### Finding the share of Cu replaced by Au that gives Mn3Cu3Sn2 (Amm2) the wanted Young's modulus

The question addressed here is at which share of Cu replaced by Au the Young's modulus of Mn3Cu3Sn2 (Amm2) reaches 66.6 GPa, within 3.0 GPa, and calculations with MACE 0.3.16 at the MACE-MPA-0 level are used to answer it. In practice this question can only be addressed at 0, 33.3, 66.7 and 100 %, since these are the only settings at which runs are possible.

The opening run is made at 100 % and returns 39.3 GPa. A value that is too low at the very end of the range leaves only the settings on one side to be tried, and the search accordingly moved to 33.3 %, where the result was 85.5 GPa. Linear estimation from the two most recent results places the target near 61 %. The closest setting on offer is 66.7 %, where the result is 68.3 GPa. Since this meets the target of 66.6 GPa within the tolerance, the search ended here, having required three runs in all.